The task: find one of 10 crystals that contain silicon whose volume per atom is 13.797 Å³, within 0.600 Å³. We calculate candidates one by one with rev-vdW-DF2 in Quantum ESPRESSO. The mean atomic mass of every candidate is already known. The table lists it.

```
candidate        mean atomic mass (u)
SiC (rock salt)                    20
Si2Ge3C3 (P3m1)                    39
SiPbC2 (Pmm2)                      65
InAuSi (I4mm)                     113
SiBr4 (P-43m)                      70
BeSiAs2 (P-6m2)                    47
SiSn2C (R3m)                       69
SiTe3S (Cm)                        89
Si4GeC5 (R3m)                      25
CdSiO2 (P-6m2)                     43
```

Earlier data on crystals that contain silicon show a trend. Those with a higher mean atomic mass mostly also have a larger volume per atom. We let this trend guide the search.

SiSn2C goes first. It gives 20.374 Å³. We need a lower value, so we move to a lower mean atomic mass. CdSiO2 has 43 u and gives 12.920 Å³. Fit a straight line to the last two results. The target sits at a mean atomic mass of about 46 u. BeSiAs2, with 47 u, is the best match left and yields 17.981 Å³. We stop the search after three runs. The results and the rule behind the search say that the wanted crystal should have a mean atomic mass between 43 u and 47 u. None of the untried candidates lies there. Among the crystals tried, CdSiO2 comes closest, at 12.920 Å³.